Setting the band gap of ZnSe (zinc blende) by adjustment of thickness of a film with (110) faces

This memo describes a search for the thickness of a film with (110) faces at which ZnSe (zinc blende) has a band gap of 2.73 eV, with a tolerance of 0.04 eV. The calculations use GLLB-SC in GPAW. All crystal structures had been relaxed with PBE before the present calculations were made. Calculations are available only at the following settings: 6.1, 10.1, 14.2 and 18.3 Å.

At 10.1 Å, the initial run gives 2.99 eV. The result lies above the target. To establish the direction, a second run is carried out at 6.1 Å, which yields 3.33 eV.

The previous change moved away from the target. A run on the other side, at 18.3 Å, gives 2.59 eV. The results at 10.1 Å and 18.3 Å lie on either side of the target. A run at 14.2 Å, between them, gives 2.75 eV. This meets the tolerance, and the search is complete after four runs.